The question addressed here is which thickness of a film with (100) faces gives MgZnO2 (Pmn2_1) a band gap of 2.108 eV, to within 0.007 eV. Runs are carried out with PBE in GPAW with local orbitals. Each structure had already been relaxed with PBEsol, and these calculations were performed on the resulting geometries. Calculations can be run only at the following settings: 4.9, 6.5, 8.2 and 9.8 Å.

A first calculation at 8.2 Å returns 2.154 eV. The value is too high. With only one point there is no indication of direction, so a second run follows at 4.9 Å, giving 2.240 eV. The change was in the wrong direction. A run on the opposite side, at 9.8 Å, gives 2.110 eV. The target is reached to within tolerance, and the search ends.